## Finding a suitable band gap among crystals that contain zinc

Which of 11 crystals that contain zinc has a band gap of 3.18 eV, within 0.10 eV? To answer this, we calculate the band gap with HSE06 in VASP, one candidate at a time. Before these calculations, the structures had been relaxed with another method, PBE.

Each candidate's mean atomic mass is known in advance. The values are as follows.

| candidate | structure | mean atomic mass (u) |
|---|---|---|
| Mg3ZnCdO5 | P2/m | 33.1 |
| MgZn2Cd3O6 | Cm | 49.0 |
| TiZn | CsCl type | 56.6 |
| MgZnSn2O6 | R3 | 42.3 |
| MgZnTe2 | Pmn2_1 | 86.2 |
| ZnF2 | P4_2/mnm | 34.5 |
| ZnCdSn2Sb4 | Aem2 | 112.8 |
| ZnSnO3 | C2/m | 46.4 |
| Zn6Al3GaO12 | Pm | 33.4 |
| MgZnSe2 | Cmmm | 61.9 |
| MgZn2SnO4 | P3m1 | 42.2 |

Among crystals that contain zinc, earlier results show a general pattern: where the mean atomic mass is higher, the band gap is mostly smaller. This helps guide the search.

Our first choice is MgZnTe2, and its band gap turns out to be 2.47 eV.

As the value falls short of the target, a crystal with a lower mean atomic mass is chosen next. This is MgZnSe2, at 61.9 u, and the result is 2.81 eV.

A linear estimate from the two most recent results suggests a mean atomic mass of roughly 35.5 u. The closest candidate left is ZnF2, at 34.5 u, which yields 5.92 eV.

Joining the last two results with a straight line points to a mean atomic mass near 58.6 u. The closest remaining candidate is TiZn, at 56.6 u, which yields 0.00 eV.

A straight line through the last two results puts the target at a mean atomic mass of about 44.7 u. Of the remaining candidates, ZnSnO3 comes nearest, with 46.4 u, and gives 3.21 eV.

With this result the search ends: this crystal is the one that was looked for.